### Which of the single layers has the wanted minimum direct gap

I looked for a crystal among 11 single layers with a minimum direct gap of 1.53 eV within 0.07 eV, calculating one candidate at a time with r2SCAN+D4 in VASP 6.6.1.

The mean nearest-neighbour distance for each candidate, from earlier calculations:

```
candidate	mean nearest-neighbour distance (Å)
SiS2	2.302
Cs2O	2.855
InSbSe3	2.761
GaP	2.238
BeCl2	2.255
AlSe	2.448
Na2O	2.279
Sb2Se3	2.828
As	2.476
GaInSe2	2.557
GaAs	2.327
```

In earlier results for single layers, the minimum direct gap was mostly smaller where the mean nearest-neighbour distance was larger. I took this as the guide for the search.

The first candidate is GaInSe2, with a minimum direct gap of 2.08 eV. That is too high, so the next candidate has a larger mean nearest-neighbour distance: InSbSe3, at 2.761 Å. It gives 1.49 eV. So this crystal is the one that was wanted, and no further candidates need to be checked.